At what share of Zn replaced by Mg does the formation energy of Zn4SeS3 (Pmm2) come to −1.01 eV/atom, within 0.03 eV/atom? This is settled by calculations with VASP 6.6.1 using r2SCAN. In practice this question can only be addressed at 0, 25, 50 and 75 %, since these are the only settings at which runs are possible.

A calculation at 25 % provides the starting value of −1.10 eV/atom. The result falls short of the target, but one run alone does not reveal which way to move, so a further calculation at 0 % follows and gives −0.94 eV/atom. No available setting satisfies the target of −1.01 eV/atom. The results for the adjacent settings 0 % and 25 % lie on either side of it without coming within the tolerance, and the nearer of them, 0 %, gives −0.94 eV/atom. Interpolating linearly between the two suggests that the target would be reached at about 11 %.